Target: a density of 5.66 g/cm³, tolerance 0.40 g/cm³, among 9 crystals of two elements. The calculations use SevenNet-l3i5 in SevenNet 0.13.0 and treat one candidate at a time.

The mean atomic mass of each candidate, known beforehand, appears below.

```
candidate   structure  mean atomic mass (u)
Pd4W             I4/m                121.90
CuPt             R-3m                129.31
PtBi2       CdI2 type                204.35
LaTe        rock salt                133.25
TiAl3          I4/mmm                 32.20
NbIr3      Cu3Au type                167.39
Ag2O        CdI2 type                 77.25
MnZn3      Cu3Au type                 62.77
Cr3Ge           Pm-3n                 57.15
```

Among crystals of two elements, earlier results show that a higher mean atomic mass mostly goes with a higher density. This guides the choice. The first calculation treats Ag2O and yields 8.63 g/cm³. That is too high, so the next candidate has a lower mean atomic mass: TiAl3, at 32.20 u. It gives 3.36 g/cm³. A linear estimate points to a mean atomic mass of roughly 51.86 u. The closest remaining candidate is Cr3Ge, with 57.15 u. It yields 7.86 g/cm³. The search ends without a match. The results so far and the search rule place the wanted crystal at a mean atomic mass between 32.20 u and 57.15 u, but no untried candidate falls in that range. The closest result is that of Cr3Ge, at 7.86 g/cm³.